Among 9 crystals of four elements, which has a minimum direct gap of 2.408 eV, within 0.100 eV? We calculate the minimum direct gap for one candidate after another with PBEsol in ABINIT.

From earlier calculations, the candidates have the following formation energy:

| candidate | structure | formation energy (eV/atom) |
|---|---|---|
| Y2AlBN4 | Pm | -1.2586 |
| Cd2MoSiO7 | Cm | -1.9212 |
| Li2TiMoO6 | R3 | -2.4470 |
| YScH6O6 | P-6 | -1.9729 |
| KLiNb2O6 | R32 | -2.5474 |
| Y3ScGa2N6 | C2/m | -1.2367 |
| AlGaIn2S6 | P-6m2 | -0.6478 |
| RbKIBr | P4/mmm | -1.7402 |
| MgZn3Se2S2 | P3m1 | -0.8772 |

Earlier results for crystals of four elements show that those with a higher formation energy mostly have a smaller minimum direct gap. This guides the choice of the next candidate.

We begin with Y2AlBN4 and obtain 0.561 eV. The result falls short of the target. We therefore choose Cd2MoSiO7, whose formation energy is lower (-1.9212 eV/atom), and obtain 2.410 eV. The result meets the target of 2.408 eV, so this is the crystal that was looked for.